**NbWSe2S2 (single layer): setting the film height by varying the biaxial strain in its plane**

For NbWSe2S2 (single layer), the biaxial strain in its plane is sought at which the film height comes to 3.32 Å (within 0.01 Å). Calculations with GFN1-xTB in tblite 0.8.0 were used for this. Apart from 0, +1.5, +3 and +4.5 %, no settings are accessible to the runs.

The first run, at +3 %, gives 3.24 Å. As the result is too low and the direction is not yet clear from one point, +4.5 % was tried as well. This gives 3.19 Å. A linear estimate from the last two runs puts the target at about +0.6 %. The closest setting available, 0 %, was used and gives 3.32 Å. The target of 3.32 Å is thus met within tolerance, and the search stops here.